Among 15 crystals of space group Cm, a crystal is sought with a minimum direct gap of 0.48 eV, within a tolerance of 0.10 eV. The minimum direct gap of each candidate is calculated in turn with r2SCAN, using VASP 6.6.1. The structures used here are those obtained from a previous relaxation with PBE.

Known values of the mean atomic mass for all candidates are collected in the table below.

```
candidate   mean atomic mass (u)
YGaN2                      46.66
NaAgN2O4                   27.86
Al2Ga2As3P                 56.14
ScInN2                     46.95
ScGaN2                     35.67
AlGa4P5                    46.07
AlGaIn2S6                  51.87
Y3Al3In2N8                 43.09
Zn3CdO4                    46.57
ZrTi3O8                    30.23
LuScTa2Se8                101.13
In4Te2SeS                 103.19
Pb6TeSe3S2                139.32
GeSn2Te2Se                107.37
HfSiGeN4                   47.89
```

The choice is guided by a trend in earlier results for crystals of space group Cm: those with a higher mean atomic mass mostly show a smaller minimum direct gap. LuScTa2Se8 is calculated first and gives 0.96 eV. To lower the result, the search moves to a higher mean atomic mass, selecting GeSn2Te2Se (107.37 u). The value obtained is 0.50 eV. The result matches the target of 0.48 eV, so this crystal is the one sought.